Selection of a crystal by maximum zone-centre phonon frequency without LO shift from crystals of space group P4/mmm

Among 13 crystals of space group P4/mmm, the search looks for a maximum zone-centre phonon frequency without LO shift of 193 cm⁻¹, allowing 10 cm⁻¹. Each candidate is calculated separately with PBE in GPAW 26.7.0.

Candidates, with their mean atomic mass as already known:

| candidate | mean atomic mass (u) |
|---|---|
| NaBiS2 | 74 |
| NaBiSe2 | 97 |
| Zr4CuHg | 105 |
| Mg2ZrSnO6 | 35 |
| NaBiTe2 | 122 |
| CaCdF4 | 38 |
| NbMo | 94 |
| Al2Mo | 50 |
| Nb2SiC | 56 |
| CuGePF | 47 |
| NaCuBr2 | 62 |
| Au2BrCl | 127 |
| Al3Co | 35 |

Previous results on crystals of space group P4/mmm indicate that the maximum zone-centre phonon frequency without LO shift is mostly lower when the mean atomic mass is higher. This trend directs the search.

The search starts with CuGePF, which gives 400 cm⁻¹.

Too high. A crystal with a higher mean atomic mass is chosen, NbMo (94 u), and gives 247 cm⁻¹.

Fitting a straight line to the last two points places the target near a mean atomic mass of 111 u. Zr4CuHg, with 105 u, is nearest among those left and yields 193 cm⁻¹.

With this result inside the tolerance, the crystal is identified and the search is complete after three runs.